Target: a mean nearest-neighbour distance of 2.535 Å, within 0.030 Å, among 13 crystals that contain titanium. Calculations run one candidate at a time, with PBEsol in VASP. For guidance, the known mean atomic mass of all candidates:

| candidate | mean atomic mass (u) |
|---|---|
| HfTi (P4/mmm) | 113.18 |
| HfTiMoSi6 (P2) | 54.54 |
| KLaZrTiO6 (I-4) | 41.31 |
| Ti2Te3 (P-31c) | 95.71 |
| Ti6SiSnB (P-6) | 49.42 |
| HfTiMo2O8 (Immm) | 45.52 |
| ZrTi7Si8 (Amm2) | 40.69 |
| Ti2Ag (I4/mmm) | 67.87 |
| SrTiFe2O6 (R32) | 34.32 |
| La3TiAl2O9 (P4/mmm) | 44.17 |
| Ti3Co3SiGe2 (P-6) | 54.86 |
| TiCuPt (half-Heusler) | 102.16 |
| Ti2Nb2CN3 (Pmmm) | 41.95 |

In crystals that contain titanium, mean atomic mass is a useful guide, since earlier results mostly pair a higher mean atomic mass with a larger mean nearest-neighbour distance.

1. HfTiMo2O8 is calculated first and gives 1.999 Å.
2. That is below the target, so the next candidate should have a higher mean atomic mass: Ti2Te3, whose mean atomic mass is 95.71 u. It gives 2.740 Å.
3. Since the value is too high, Ti2Ag is tried next for its lower mean atomic mass of 67.87 u. It gives 2.806 Å.
4. Contrary to the rule of thumb, Ti2Ag moved away from the target, so the mean atomic mass is not all that matters. The search continues. Since the value is too high, Ti6SiSnB is tried next for its lower mean atomic mass of 49.42 u. It gives 2.496 Å.
5. The last two results give a linear estimate of about 51.74 u for the mean atomic mass. Among the remaining crystals HfTiMoSi6 is closest, at 54.54 u. It gives 2.548 Å.

This is the crystal sought, and the search ends.